It is to be found which of 11 sheets that contain chlorine reaches an electron affinity of 1.9 eV to within 0.1 eV. For this, PBEsol calculations in VASP are run on one candidate at a time.

Earlier calculations provide the band gap of every candidate, as shown below.

| candidate | band gap (eV) |
|---|---|
| Bi2PICl2 | 1.21 |
| ZnPbCl6 | 1.78 |
| YCl3 | 5.06 |
| TiRuCl6 | 0.89 |
| MnCdBr3Cl | 1.66 |
| LiClO4 | 6.02 |
| MgHgCl4 | 2.81 |
| Zn3Si2PbCl18 | 1.46 |
| CuCl2 | 0.00 |
| GaClO | 1.32 |
| TiCdCl6 | 2.03 |

Earlier results for sheets that contain chlorine show that those with a larger band gap mostly have a smaller electron affinity. This trend is used to guide the choice of candidates.

1. A first calculation was made for Bi2PICl2, giving 3.9 eV.
2. Since the result was too high, MgHgCl4 was chosen next for its larger band gap of 2.81 eV. A value of 4.7 eV was obtained.
3. With MgHgCl4, the result moved in the wrong direction, contrary to the rule of thumb. The band gap alone is evidently not decisive, and the search was carried on. Since the result was too high, LiClO4 was chosen next for its larger band gap of 6.02 eV. A value of 1.9 eV was obtained.

This is the crystal that was looked for, and no further candidates are examined. In total, three runs were required.